Worked example: a target minimum direct gap among crystals that contain chlorine

Task: search 9 crystals that contain chlorine for a minimum direct gap of 6.0 eV within 0.2 eV, running r2SCAN+D3(BJ) in VASP for one candidate at a time. Structures: relaxed with r2SCAN before the calculations reported here.

The candidates, with their known mean atomic mass:

```
candidate      structure  mean atomic mass (u)
CaCl2               Pnnm                  37.0
KClO3             P2_1/m                  24.5
Hg2Ge2N3Cl3           R3                  69.5
Na3BrCl2          I4/mmm                  36.6
Cd2Ge2N3Cl3           R3                  51.8
Li2HCl              R-3m                  12.6
CsTlICl             P4mm                 124.9
NaAsNCl              R3m                  36.8
CuCl         zinc blende                  49.5
```

Earlier results for crystals that contain chlorine show mean atomic mass and minimum direct gap mostly moving in opposite directions: a higher mean atomic mass, a smaller minimum direct gap. The next candidate is chosen accordingly.

We start with CsTlICl: 3.1 eV.

Too low, so the next pick has a lower mean atomic mass: Cd2Ge2N3Cl3, 51.8 u, giving 1.5 eV.

The value for Cd2Ge2N3Cl3 is further off than before, against the rule of thumb. Mean atomic mass is not all that matters, and the search continues. Since the value is too low, KClO3 follows, its mean atomic mass being lower at 24.5 u. It yields 6.0 eV.

This crystal meets the tolerance and ends the search.